Screening films with (11-20) faces that contain sulfur by ionisation energy

There are 9 films with (11-20) faces that contain sulfur to choose from. We want one whose ionisation energy is 5.156 eV, to within 0.050 eV. The ionisation energy is calculated for each candidate in turn, with SIESTA 5.4.2 at the PBEsol level. For each candidate, the band gap is known from earlier calculations. The table lists these values.

```
candidate,crystal structure,film,band gap (eV)
CdHgTeS(11-20),P3m1,4.4 Å,2.140
Mg4TeS3(11-20),P3m1,6.2 Å,2.796
NaScTeS(11-20),R3m,6.0 Å,0.907
CaCu2S2(11-20),P-3m1,11.5 Å,1.490
InCuSeS(11-20),P3m1,4.0 Å,1.173
SnPbSeS(11-20),R3m,4.2 Å,1.342
BaZrS3(11-20),P3m1,6.7 Å,1.825
Sn2SeS(11-20),R-3m,8.3 Å,0.733
Zn4Se3S(11-20),R3m,5.9 Å,2.276
```

The choice is guided by earlier results for films with (11-20) faces that contain sulfur. They show that a larger band gap mostly comes with a higher ionisation energy.

The first candidate is CdHgTeS(11-20). Its ionisation energy comes out as 5.691 eV. The result is above the target. The next candidate should have a smaller band gap. We take CaCu2S2(11-20), whose band gap is 1.490 eV, and get 3.878 eV. A straight line through the last two points hits the target near a band gap of 1.948 eV. The best remaining match is BaZrS3(11-20), at 1.825 eV. Its result is 5.122 eV. This is the crystal the search was after. It took three runs to find it.